Among 10 crystals of space group P4/mmm, I looked for one with a volume per atom of 13.1 Å³, within 0.7 Å³, calculating the volume per atom with PET-OMAD-S in UPET for one candidate at a time.

The mean atomic mass is already known for every candidate and is listed below:

```
candidate  mean atomic mass (u)
Y2GaInAs4                  82.8
ZrSiCN                     36.3
LaTiSO2                    50.2
SrCaPb6                   171.4
CsKPb2Br6                 106.6
Ti2CdSi                    59.1
NbAl6W                     54.8
Ba2BiSbO6                  70.1
BaSrCl4                    61.1
CoNiSi4                    38.3
```

Earlier results for crystals of space group P4/mmm show that those with a higher mean atomic mass mostly have a larger volume per atom. I used this to guide the choice of candidates.

The search began with Ba2BiSbO6, which gave 15.8 Å³.

This value is too high. A lower mean atomic mass was called for, so I chose BaSrCl4, at 61.1 u, which gave 29.6 Å³.

This went against the rule of thumb: with BaSrCl4, the value moved further from the target. Evidently the mean atomic mass is not the only factor, and I continued. As the value was too high, I moved to ZrSiCN, whose mean atomic mass of 36.3 u is lower. It gave 11.0 Å³.

On a straight line through the two latest results, the target corresponds to a mean atomic mass of about 39.1 u. Among the remaining crystals, CoNiSi4 is closest at 38.3 u. It gave 12.7 Å³.

This crystal is therefore the one sought, found after four runs.